## A search through crystals that contain hafnium for a specific formation energy

We have 16 crystals that contain hafnium and want the one whose formation energy is -0.786 eV/atom, give or take 0.100 eV/atom. Each candidate is calculated separately with PBE in the unnamed code.

The mean nearest-neighbour distance of every candidate is available from previous calculations, listed below.

```
candidate,mean nearest-neighbour distance (Å)
SmHfSi (I4/mmm),2.939
HfTi2WO8 (Cmm2),1.980
Sr2HfSnO6 (I4/m),2.190
Hf2Si3C5 (P3m1),1.965
HfTa2Nb2Ge5 (R3m),2.628
SrCaHf2O6 (Pmm2),2.143
BaSrZrHfO6 (P2/m),2.232
LuHf (WC type),3.246
Zr4HfC2N3 (Cm),2.296
HfSiGeSnO8 (Cmm2),1.883
HfW3O8 (P1),2.043
HfNbN2 (Ama2),2.235
HfTa5N6 (C2/m),2.191
Hf4CN2 (I-4m2),2.247
HfTi2VO8 (Pmmm),1.971
ZrHf6TiC2N6 (Pm),2.254
```

Earlier results for crystals that contain hafnium show that those with a larger mean nearest-neighbour distance mostly have a higher formation energy. That is a useful guide when choosing the next candidate.

The first candidate is HfW3O8, and its formation energy comes out at -1.985 eV/atom. Too low. A larger mean nearest-neighbour distance should help, so ZrHf6TiC2N6 is next, with a mean nearest-neighbour distance of 2.254 Å, and it gives -1.521 eV/atom. A linear estimate from the last two results suggests a mean nearest-neighbour distance of about 2.588 Å. Among those left, HfTa2Nb2Ge5 is closest with 2.628 Å. Its result is -0.122 eV/atom. The linear estimate through the last two runs is a mean nearest-neighbour distance near 2.450 Å. The best match left is Zr4HfC2N3, with 2.296 Å, giving -1.456 eV/atom. So the search ends without a hit. Going by the results so far and the rule that guided the search, the crystal we want should have a mean nearest-neighbour distance between 2.296 Å and 2.628 Å, but none of the candidates left untried falls in that window. The closest we got was HfTa2Nb2Ge5's, at -0.122 eV/atom, after four runs.